## Search among crystals that contain aluminium for a given mean nearest-neighbour distance

We search 17 crystals that contain aluminium for a mean nearest-neighbour distance of 2.0939 Å, within 0.0300 Å. One candidate is calculated at a time, with r2SCAN in GPAW.

The mean atomic mass is already known for each candidate:

| candidate | mean atomic mass (u) |
|---|---|
| Al2Co (P4/mmm) | 37.6 |
| MgAlAu2 (P6_3/mmc) | 111.3 |
| AlAg (Pm) | 67.4 |
| Nb3Al2Mo3 (Pmm2) | 77.6 |
| YAl5N6 (P-3m1) | 25.7 |
| InAlSb2 (P3m1) | 96.3 |
| AlGa4As5 (Imm2) | 68.0 |
| TiAlWC (P-6m2) | 67.7 |
| Al3AsP2 (Imm2) | 36.3 |
| Al4CuRu (R-3m) | 45.4 |
| NbAl (Cmmm) | 59.9 |
| Al2GaInSb2As2 (Pm) | 79.0 |
| AlGaInN3 (Imm2) | 42.3 |
| Ti2AlCu (P2_1/m) | 46.6 |
| AlB2 (P6/mmm) | 16.2 |
| AlP (zinc blende) | 29.0 |
| Al2InAs3 (P3m1) | 65.6 |

Among crystals that contain aluminium, a higher mean atomic mass mostly goes with a larger mean nearest-neighbour distance. Earlier results show this, and the search uses it.

1. The first candidate is AlGa4As5. Its mean nearest-neighbour distance comes out as 2.4576 Å.
2. The result is above the target. Next is AlP, whose mean atomic mass is lower, at 29.0 u. It gives 2.3733 Å.
3. Too high. We pick a candidate with a lower mean atomic mass, AlB2 (16.2 u). The result is 1.9464 Å.
4. The last two results give a linear estimate: a mean atomic mass of about 20.6 u. Of the candidates left, YAl5N6 is closest, at 25.7 u. It gives 2.0816 Å.

This is the crystal the search looked for.